The task is to find, among 10 crystals of space group Pa-3, one with a longitudinal speed of sound of 4.032 km/s within 0.100 km/s. Candidates are calculated one by one with PET-OMAD-S in UPET 0.3.1. From earlier calculations, the candidates have the following values of volume per atom:

| candidate | volume per atom (Å³) |
|---|---|
| SnO2 | 11.1 |
| FeTe2 | 19.9 |
| PdSb2 | 22.5 |
| OsTe2 | 22.0 |
| InAs | 25.6 |
| NiAs2 | 15.6 |
| OsS2 | 14.6 |
| FeS2 | 12.6 |
| NiSe2 | 16.5 |
| CuSe2 | 18.4 |

Among crystals of space group Pa-3, a larger volume per atom has mostly gone with a lower longitudinal speed of sound in earlier results, and the search uses this as a guide.

The search starts with NiSe2, which gives 4.795 km/s. The value is too high. With a larger volume per atom of 18.4 Å³, CuSe2 is next and gives 4.010 km/s. The result lies within the tolerance, so this crystal is the one sought. The search took two runs.